Calculations with PET-OMAD-S in UPET are used to find the biaxial strain in the (100) plane at which FeSeS (Pmn2_1) attains a strain normal to the plane of 1.44 %, to within 0.10 %. Calculations are available only at the settings -2.4, -1.2, +1.2 and +2.4 %.

Starting at +2.4 %, the calculation returns −1.47 %. Physical reasoning fixes the next step. The present value is too low, and a crystal that is stretched in a plane usually gets thinner across it, so the search continues with +1.2 %, giving −0.75 %. The last two runs, joined by a straight line, point to roughly −2.4 %. At −2.4 %, the closest setting that can be used, the result is 1.43 %. This satisfies the tolerance, which concludes the search.